# Selecting a crystal by minimum direct gap from crystals that contain indium

Among 13 crystals that contain indium, which one reaches a minimum direct gap of 3.184 eV within 0.100 eV? PBE0 calculations in VASP test one candidate at a time. Relaxation of the crystal structures was done first, with r2SCAN.

The table lists the known mean atomic mass of every candidate.

```
candidate,structure,mean atomic mass (u)
GaInAg2S4,I-42m,66
In5As4N,I-4m2,89
YSc4In3N8,Pm,45
ScAlGaInAs4,Pm,70
ScInSiGeO7,P1,34
In5As4P,I-4m2,90
In2SbAs,P-4m2,107
ScInAg2S4,P2/m,63
In2O3,Pbcn,56
AlInCu2O4,P2/m,42
InAsS4,I-4,53
GaIn5N6,P31m,61
ScIn5N6,P31m,59
```

Among crystals that contain indium, a higher mean atomic mass has mostly gone with a smaller minimum direct gap in earlier results, and the search uses this as a guide. The calculation for InAsS4 comes first and yields 4.103 eV. This is too high, so the next candidate has a higher mean atomic mass: GaInAg2S4, at 66 u. It gives 2.200 eV. By a linear estimate, the target lies at a mean atomic mass of about 59 u. The next candidate is ScIn5N6, nearest at 59 u, with a result of 2.310 eV. The value is too low. With a lower mean atomic mass of 56 u, In2O3 is next and gives 3.179 eV. The result lies within the tolerance, so this crystal is the one sought. The search took four runs.